Among 12 crystals of space group R3, I search for a band gap of 1.566 eV within 0.200 eV, using GLLB-SC in GPAW 26.7.0 for one candidate after another. Before these calculations, the structures were relaxed with r2SCAN.

The mean atomic mass of each candidate is already known and is listed below.

\begin{tabular}{lr}
\hline
candidate & mean atomic mass (u) \\
\hline
Zr3Ge3N8 & 43.1 \\
Li2TaNbO6 & 38.4 \\
AlGa3O6 & 33.2 \\
Zr3Si3N8 & 33.6 \\
YAl3O6 & 26.6 \\
YSc2InO6 & 39.0 \\
NaTi2BiO6 & 42.4 \\
NaLiNb2O6 & 31.2 \\
Zn2GeSnO6 & 41.8 \\
ZnCdSn2O6 & 51.1 \\
Sc2GaInSe6 & 74.8 \\
Cd3Se2S & 87.9 \\
\hline
\end{tabular}

Earlier results for crystals of space group R3 show that those with a higher mean atomic mass mostly have a smaller band gap. I used this to choose among the candidates.

Starting with YAl3O6, I obtain a band gap of 8.604 eV. That is too high, so I take a crystal with a higher mean atomic mass next: Cd3Se2S, with 87.9 u. It gives 1.658 eV. This is the crystal I was looking for.